**The formation energy as a criterion for choosing among crystals of space group Cmmm that contain fluorine**

The task is to find a crystal with a formation energy of -1.8877 eV/atom, within 0.0700 eV/atom, among 14 crystals of space group Cmmm that contain fluorine. Each candidate is calculated separately with SevenNet-0 in SevenNet 0.13.0. The table below lists the mean atomic masses of the candidates, which are already known.

```
candidate  mean atomic mass (u)
RbNa3F4                   28.80
Nb3O7F                    37.25
K2AgF4                    37.44
Na2AgF4                   32.83
Cs4HCl2F                  77.82
Mg3CdF8                   28.11
RbKAl2F8                  27.54
Cu2AgF4                   44.42
Na2YS2F                   36.33
Li2AgF4                   28.25
Na2YTe2F                  68.18
Na2PrTe2F                 76.85
Sb3O7F                    45.12
Na2YSe2F                  51.97
```

Earlier work on crystals of space group Cmmm that contain fluorine shows a common tendency. Those with the higher mean atomic mass mostly also have the higher formation energy. The next candidate is chosen with this in mind.

The first candidate is Mg3CdF8. Its formation energy comes out as -3.1527 eV/atom. This is too low, so a crystal with a higher mean atomic mass comes next. It is Na2YTe2F, with a mean atomic mass of 68.18 u, and it gives -1.6807 eV/atom. Since the value is too high, the next candidate should have a lower mean atomic mass. For Na2YSe2F (51.97 u), the result is -1.8969 eV/atom. This lies within the tolerance. This crystal is the one that was sought.